## Finding the biaxial strain in the (0001) plane that gives Al5GaIn2N8 (P3m1) a chosen mean nearest-neighbour distance

For Al5GaIn2N8 (P3m1), I searched for the biaxial strain in the (0001) plane that gives a mean nearest-neighbour distance of 1.923 Å within 0.001 Å, using calculations with PET-MAD-S 1.6 in UPET. The settings available to me were -1.6, -0.8, 0, +0.8 and +1.6 %, and no others.

I started at 0 % and got 1.921 Å. Because stretching a crystal usually moves its atoms apart, and my value was too low, I tried +1.6 % next and obtained 1.927 Å. The straight line through the two most recent points meets the target at about +0.53 %, so I chose +0.8 % as the nearest possible setting. This gave 1.924 Å. Because this result is within the tolerance of the target, I did not need any further runs.